The aim was to find which of 13 crystals that contain antimony has a band gap of 7.5 eV, within 0.1 eV. Candidates were calculated one after another using HSE06 in PySCF 2.15.1. The geometries come from an earlier relaxation with PBEsol.

The table below gives the known mean atomic mass for each candidate.

| candidate | structure | mean atomic mass (u) |
|---|---|---|
| Al2In2Sb3P | Pmm2 | 84.98 |
| AlInSbAs | P3m1 | 84.62 |
| Al2In2Sb3As | Amm2 | 90.48 |
| Ga4Sb2AsP | P3m1 | 78.54 |
| AlIn2SbP2 | Imm2 | 73.39 |
| AlB3SbAs3 | R3m | 50.74 |
| In4SbAs2P | P3m1 | 95.23 |
| KSbF6 | Fm-3m | 34.36 |
| Ag2BiSbS4 | C2/m | 84.34 |
| In4SbAs3 | P-43m | 100.73 |
| AlBSbP | I2_12_12_1 | 47.63 |
| VFeSb | half-Heusler | 76.18 |
| Ga4Sb2AsP | Pm | 78.54 |

Earlier results for crystals that contain antimony show that those with a higher mean atomic mass mostly have a smaller band gap. This trend guides the choice of candidates. The first candidate was Al2In2Sb3As, with a band gap of 0.6 eV. Since the value was below the target, we chose a crystal with a lower mean atomic mass. The choice was KSbF6, at 34.36 u, which gave 7.5 eV. It is therefore the crystal that was looked for. The search required two runs.